Finding the strain along [010] under uniaxial stress that gives HfTiO4 (Pmn2_1) a wanted band gap

Using RPBE in SIESTA, the band gap of HfTiO4 (Pmn2_1) is calculated at several values of the strain along [010] under uniaxial stress until it comes to 3.49 eV, within 0.01 eV. Before these calculations, the structures had been relaxed with PBEsol. Only the following settings can be run: -3, -1.5, 0, +1.5 and +3 %.

We start at 0 % and obtain 3.47 eV. That is lower than wanted, but from one run the direction is unclear. A run at +3 % gives 3.42 eV. The linear estimate from the last two runs is about −1.2 %. The nearest setting that can be used is −1.5 %. It gives 3.49 eV. With this, the target 3.49 eV is met within the tolerance. The search is complete.